The aim is to find the pressure at which the minimum direct gap of ScNbO4 (P-4m2) reaches 3.27 eV, to within 0.01 eV. This is determined from calculations with G0W0@PBE in VASP. The crystal structures were relaxed beforehand with PBE. Calculations are available only at 0, 2, 4 and 8 GPa.

Starting at 0 GPa, the result is 3.22 eV. A value below the target from the first run, taken at an end of the range, leaves only one direction open. Next in that direction is 2 GPa, with a result of 3.24 eV. The last two runs, joined by a straight line, reach the target at approximately 5.0 GPa. The next run is therefore at 4 GPa, which gives 3.27 eV. That is close enough to the target of 3.27 eV, and the search stops after three runs.